Which share of Cu replaced by Ag gives CdCu2GeTe4 (Fmm2) a volume per atom of 28.31 Å³, within 0.20 Å³, is the question here, and calculations with PBEsol in VASP 6.6.1 settle it. Runs are available at 0, 25, 50, 75 and 100 % and at no other settings.

The first run, at 25 %, gives 28.80 Å³. This is too high, and a single run does not show which way to go, so a second run follows at 50 %. It gives 29.58 Å³.

The linear estimate from the last two runs points to about 9 %. We run the nearest available setting, 0 %, and obtain 28.04 Å³. Between the adjacent settings 0 % and 25 %, the result passes through 28.31 Å³, but neither setting comes within the tolerance. Of the two, 0 % lies closer, giving 28.04 Å³. Interpolating linearly, the target corresponds to roughly 9 %.